The question is which of 14 films that contain aluminium has a work function of 4.056 eV, within 0.030 eV. I calculated the work function for one candidate at a time, with PBEsol in GPAW. Earlier calculations give the mean nearest-neighbour distance of each candidate. Here they are:

```
candidate,crystal structure,film,mean nearest-neighbour distance (Å)
MnAl2FeGe2(100),–,"8 Å, Fe at the surface",2.4485
SrAl4(100),I4/mmm,6.6 Å,2.8030
NbAl12(001),Im-3,7.6 Å,2.7056
TiAl2(010),Pmmn,7.5 Å,2.7500
VAlFeCo(110),F-43m,6.0 Å,2.3902
TiAl5AgW2(010),Fmm2,20.2 Å,2.6208
Al2Fe3Rh5(110),–,"10 Å, Al at the surface",2.5419
VAl(11-20),WC type,8.2 Å,2.5515
AlPb(100),C2/m,15.8 Å,2.9671
TaAl(110),P4/mmm,9.9 Å,2.7826
Al3Ru2(101),I4/mmm,6.0 Å,2.4925
AlRu2Mo(110),Heusler,8.6 Å,2.5328
AlCuAg2(100),I-4m2,5.7 Å,2.7002
AlCo(10-10),R-3m,3.9 Å,2.3484
```

The choice was guided by earlier results for films that contain aluminium. In those, a larger mean nearest-neighbour distance mostly came with a smaller work function.

I started with SrAl4(100), which gives 3.892 eV. The result is below the target. I moved to a crystal with a smaller mean nearest-neighbour distance, NbAl12(001) with 2.7056 Å. It comes out at 4.205 eV. A straight line through the last two results puts the target at a mean nearest-neighbour distance of about 2.7520 Å. TiAl2(010) comes nearest among those left, at 2.7500 Å. It gives 4.058 eV. That matches the target of 4.056 eV. The search ends with this crystal, after three runs.